Among 13 films that contain tellurium, we look for one with an ionisation energy of 5.368 eV, within 0.060 eV, calculating each candidate separately with PBE in SIESTA 5.4.2. The structures used here come from an earlier relaxation with PBEsol. For each candidate, the band gap is already available from earlier calculations.

```
candidate,crystal structure,film,band gap (eV)
Cd5TeSe2S2(100),I-4m2,4.3 Å,1.855
MgHg4Te5(100),I-4m2,9.2 Å,1.140
GeSb2Te2Se2(0001),R-3m,13.0 Å,0.492
MnCdTe2(11-20),P3m1,6.8 Å,0.445
Pb2TeSe(010),Pmc2_1,7.5 Å,1.088
ZnCdTe2(11-20),R3m,6.6 Å,1.817
MnZnTe2(11-20),R3m,4.3 Å,0.742
NbBiTe4(100),Pmn2_1,7.6 Å,0.342
MgTe(10-10),wurtzite,7.9 Å,2.685
MgCd3Te2S2(11-20),R3m,6.5 Å,1.912
MgHgTeSe(11-20),R3m,11.1 Å,1.268
GeTe(11-20),R3m,10.4 Å,0.600
MgZnHgTe3(11-20),P3m1,9.0 Å,1.782
```

Among films that contain tellurium, a larger band gap mostly goes with a higher ionisation energy, according to earlier results. The search uses this to choose the next candidate.

Calculating Pb2TeSe(010) first gives an ionisation energy of 3.737 eV. The value falls short of the target, so the next choice is MgCd3Te2S2(11-20), whose band gap is larger at 1.912 eV. Its result is 5.521 eV. A linear estimate from the last two results places the target near a band gap of 1.841 eV. The closest remaining candidate is Cd5TeSe2S2(100) (1.855 eV), which yields 5.364 eV. This crystal meets the target within the tolerance, which ends the search after three runs.